# Which of the crystals of two elements has the wanted density

The aim is to find, among 8 crystals of two elements, one with a density of 15.1 g/cm³, within a tolerance of 0.5 g/cm³. The calculations use PBEsol+D3(BJ) in Quantum ESPRESSO and are done one candidate at a time.

The mean atomic mass of each candidate is already known and is listed below.

```
candidate    structure  mean atomic mass (u)
CuPt              R-3m                 129.3
PdPt              R-3m                 150.8
TaRu            P4/mmm                 141.0
MgS        zinc blende                  28.2
MgSe       zinc blende                  51.6
MoGe2           I4/mmm                  80.4
SnTe         rock salt                 123.2
TiMo              Cmmm                  71.9
```

For crystals of two elements, earlier results suggest that a higher mean atomic mass usually comes with a higher density, and the search follows this.

The search begins with MoGe2, and the result is 9.3 g/cm³.

Since the value falls short of the target, SnTe was taken next because of its higher mean atomic mass of 123.2 u. The result is 6.9 g/cm³.

Contrary to the rule of thumb, SnTe takes us further from the target. The mean atomic mass clearly does not decide everything, and we carry on. Since the value falls short of the target, PdPt was taken next because of its higher mean atomic mass of 150.8 u. The result is 17.4 g/cm³.

A linear estimate from the last two results points to a mean atomic mass of about 144.8 u. The closest candidate left is TaRu, at 141.0 u. It gives 15.4 g/cm³.

This is the crystal we were looking for, and the search ends here.